The question is which share of Pb replaced by Ba brings the volume per atom of PbO (Pbcm) to 19.812 Å³, within 0.080 Å³. Runs with SevenNet-l3i5+D3(BJ) in SevenNet 0.13.0 are used to find it. The search is restricted to 0, 25, 50, 75 and 100 %, since runs are possible at these settings alone.

At 100 %, the result is 21.587 Å³. The first run was made at an extreme setting. Its result was too high. This left only the settings on one side as candidates. The next choice was 50 %, which gave 20.186 Å³.

The last two runs suggest, by a linear estimate, a setting of about 37 %. The closest available one is 25 %. It gives 19.760 Å³. With this result, the target of 19.812 Å³ is met within the tolerance. The search is complete.